Among 9 aluminium-doped crystals, I searched for one whose substitution energy is -0.432 eV to within 0.100 eV. Each candidate was calculated separately with MACE-MPA-0+D3(BJ) in MACE. For each candidate, the distance to the site's neighbours from earlier calculations is as follows.

| candidate | crystal structure | defect | mean distance to neighbours (Å) |
|---|---|---|---|
| ZnBeO2 | P3m1 | Al-doped, cell of 36 atoms | 1.773 |
| ZnCdTe2 | P3m1 | Al-doped, cell of 32 atoms | 2.651 |
| GeO2 | P4_2/mnm | Al-doped, cell of 24 atoms | 1.900 |
| Mg3ZnO4 | P4/mmm | Al-doped, cell of 32 atoms | 1.949 |
| YGaO3 | Pnma | Al-doped, cell of 40 atoms | 1.937 |
| Ga3InSb2As2 | P3m1 | Al-doped, +1.6% biaxial strain in the (0001) plane, cell of 32 atoms | 2.603 |
| MgZn7O8 | Amm2 | Al-doped, cell of 32 atoms | 1.800 |
| CdHgBr4 | P-4m2 | Al-doped, +2% biaxial strain in the (001) plane, cell of 24 atoms | 2.347 |
| GaIn3TeSe3 | P3m1 | Al-doped, cell of 32 atoms | 2.547 |

For aluminium-doped crystals, earlier results show that a larger distance to the site's neighbours mostly goes with a higher substitution energy, and I choose the next candidate on that basis.

Starting candidate: Al-doped Ga3InSb2As2, result -0.105 eV. Since the value exceeds the target, I took Al-doped GaIn3TeSe3, whose distance to the site's neighbours is smaller at 2.547 Å. The result was -0.146 eV. The result is above the target. Next came Al-doped CdHgBr4, with a smaller distance to the site's neighbours of 2.347 Å, which gave -0.451 eV. For Al-doped CdHgBr4 I obtained -0.451 eV, which meets the target. In total I needed three runs.